The mean nearest-neighbour distance of MnCoNiPt (Pmmm) should come to 2.5070 Å, within 0.0030 Å. Calculations in Quantum ESPRESSO 7.5 with PBEsol show at which biaxial strain in the (001) plane this happens. Runs are possible only at -1.5, 0, +1.5 and +3 %.

The first try uses 0 % and yields 2.5444 Å. The value so far is too high. Since stretching a crystal usually moves its atoms apart, the next run uses -1.5 %. It gives 2.5066 Å. That is within the tolerance. The search ends after two runs.